Calculations with PBEsol, performed in the unnamed code, are used to find the share of O replaced by N that brings the maximum gap near the Fermi level of HfTi3O8 (Cm) to 2.03 eV within 0.06 eV. Runs are possible at 0, 4.17, 6.25 and 12.5 % only, and no other settings were considered.

The initial run is performed at 4.17 % and gives 0.92 eV.

With the value too low and the direction of change not yet known, a second setting, 12.5 %, is tried. This gives 0.77 eV.

The result moved away from the target, and the search is continued in the opposite direction at 0 %, where 2.00 eV is obtained.

The target value, 2.03 eV, is thus reached within the tolerance, and the search was stopped.